We have 11 crystals that contain indium and want one with a bulk modulus of 79 GPa, within 6 GPa. The bulk modulus is calculated for one candidate at a time, with PET-MAD-S 1.6+D3(BJ) using UPET 0.3.1. We begin with what is already known. Earlier calculations provide the formation energy for every candidate, and these values are collected here.

```json
[
  {"candidate": "Ga3In2P5", "structure": "C2", "formation energy (eV/atom)": -0.44},
  {"candidate": "Sc2GaIn3N6", "structure": "Cm", "formation energy (eV/atom)": -0.77},
  {"candidate": "GaInTe2", "structure": "R3m", "formation energy (eV/atom)": -0.43},
  {"candidate": "ScInS2", "structure": "R-3m", "formation energy (eV/atom)": -1.59},
  {"candidate": "In4SbAs2P", "structure": "Cm", "formation energy (eV/atom)": -0.30},
  {"candidate": "AlGaInN3", "structure": "P3m1", "formation energy (eV/atom)": -0.76},
  {"candidate": "InSb3Te4Se2", "structure": "Pm", "formation energy (eV/atom)": -0.29},
  {"candidate": "YInN2", "structure": "R3m", "formation energy (eV/atom)": -0.92},
  {"candidate": "Ga3InP4", "structure": "P-43m", "formation energy (eV/atom)": -0.46},
  {"candidate": "AlGaIn3Sb5", "structure": "Cm", "formation energy (eV/atom)": -0.20},
  {"candidate": "Sc3Al2InN6", "structure": "Cm", "formation energy (eV/atom)": -1.56}
]
```

In earlier results for crystals that contain indium, the formation energy and the bulk modulus have mostly moved in opposite directions, so that a higher formation energy usually means a lower bulk modulus. We follow this pattern when choosing the next candidate.

First we calculate In4SbAs2P and obtain 56 GPa. Below the target: a lower formation energy is needed, and Ga3InP4, at -0.46 eV/atom, gives 78 GPa. This matches the target within the tolerance, so this crystal is the one we were looking for.